We searched 12 crystals that contain aluminium for a maximum zone-centre phonon frequency without LO shift of 338.2 cm⁻¹ (within 20.0 cm⁻¹). The maximum zone-centre phonon frequency without LO shift of each candidate was computed in turn with r2SCAN in VASP 6.6.1. Below, the candidates are listed together with their known mean atomic mass.

```
candidate	structure	mean atomic mass (u)
Al2O3	C2/m	20.4
AlP	P4_2/mnm	29.0
AlWS4	Cmmm	56.5
AlCdSbSe	R3m	85.0
Al2SbAs	R3m	62.7
AlIn3SbAs3	P3m1	89.7
AlB2Sb3	Imm2	69.0
AlInBiP	Pmm2	95.4
Al2Ga2SbN3	Pm	44.6
Al3Pt	Cu3Au type	69.0
Al3Cu2	P-3m1	41.6
Al2Ga2SbP3	Pm	51.0
```

Among crystals that contain aluminium, a higher mean atomic mass has mostly gone together with a lower maximum zone-centre phonon frequency without LO shift in earlier results. This trend guides which candidate we try next.

For AlP, the first candidate, we obtain 467.8 cm⁻¹. To bring the result down, we pick a crystal with a higher mean atomic mass, namely Al2Ga2SbN3 (44.6 u), and obtain 836.3 cm⁻¹. Al2Ga2SbN3 does not follow the rule of thumb: its result lies further from the target, so the mean atomic mass is not the whole story. The search continues. Since the value is too high, the next candidate should have a higher mean atomic mass. We chose AlInBiP, with 95.4 u, and found 350.0 cm⁻¹. This is within the tolerance of the target value, so this crystal is the one we were looking for, found after three runs.